One candidate at a time, PBEsol+D3(BJ) calculations in SIESTA give the minimum direct gap of 15 crystals of three elements until one reaches 3.88 eV, within 0.20 eV. Earlier calculations give the mean nearest-neighbour distance of each candidate:

```
candidate          mean nearest-neighbour distance (Å)
In2SeS (Cm)                                       2.56
Al5As2P3 (I-4m2)                                  2.39
Ba2PbO4 (I4/mmm)                                  2.26
LuGaO3 (P6_3/mmc)                                 1.98
LaSO (Cmce)                                       2.28
ZnCd4Se5 (I-4m2)                                  2.58
AlIn2Sb3 (I-4m2)                                  2.73
GaInSe2 (R3m)                                     2.56
Cd2TeSe (Pmn2_1)                                  2.66
Si3GeO8 (Cmmm)                                    1.78
ZnSiO3 (R-3)                                      1.82
Al2GaN3 (I-4m2)                                   1.90
In2SeS (R3m)                                      2.59
KClO3 (P2_1/m)                                    1.77
AlIn2P3 (P3m1)                                    2.44
```

For crystals of three elements, a larger mean nearest-neighbour distance has mostly come with a smaller minimum direct gap in earlier results, and the choice uses this.

Starting with Al2GaN3 gives 3.38 eV. Too low. A crystal with a smaller mean nearest-neighbour distance comes next: Si3GeO8, at 1.78 Å. It gives 3.60 eV. To bring the value up, the next candidate has a smaller mean nearest-neighbour distance: KClO3 (1.77 Å). It returns 5.00 eV. The search ends without a match. Judging by the results so far and the rule behind the search, the wanted crystal should have a mean nearest-neighbour distance between 1.77 Å and 1.78 Å. None of the untried candidates falls in that range. The closest result was that of Si3GeO8, at 3.60 eV.